To find a maximum zone-centre phonon frequency without LO shift of 695.4 cm⁻¹, within 10.0 cm⁻¹, among 11 crystals that contain carbon, we evaluate the candidates one at a time with PET-OMAD-S in UPET.

Earlier calculations supply the mean nearest-neighbour distance for all candidates, and the table below lists them.

| candidate | structure | mean nearest-neighbour distance (Å) |
|---|---|---|
| NbWCO | P3m1 | 2.01 |
| ZrSi3Ge3C | Pmm2 | 2.18 |
| GeSnC4 | P3m1 | 1.81 |
| ReC2 | P6_3/mmc | 2.09 |
| Ge7C | C2/m | 2.18 |
| HfNbC2 | P-6m2 | 2.28 |
| Si9C | I-4m2 | 2.24 |
| Hf4TaC5 | R-3m | 2.28 |
| Si14GeC | P-42m | 2.22 |
| VGaC2 | Cm | 1.90 |
| Ta4Ge3C | Pm | 2.34 |

For crystals that contain carbon, earlier results link a larger mean nearest-neighbour distance to a lower maximum zone-centre phonon frequency without LO shift in most cases, and the search relies on this link. The first candidate is Ta4Ge3C, and its maximum zone-centre phonon frequency without LO shift is 626.4 cm⁻¹. That is too low, so the next candidate has a smaller mean nearest-neighbour distance: HfNbC2, at 2.28 Å. It gives 682.6 cm⁻¹. The result falls short of the target. We turn to a crystal with a smaller mean nearest-neighbour distance, Si9C with 2.24 Å, and obtain 579.0 cm⁻¹. For Si9C, the value moves the wrong way despite its mean nearest-neighbour distance, which shows the limits of the rule of thumb. The search continues. Since the value is too low, the search moves to ReC2, whose mean nearest-neighbour distance is smaller at 2.09 Å. Its result is 690.0 cm⁻¹. This meets the target of 695.4 cm⁻¹, so this crystal is the one sought.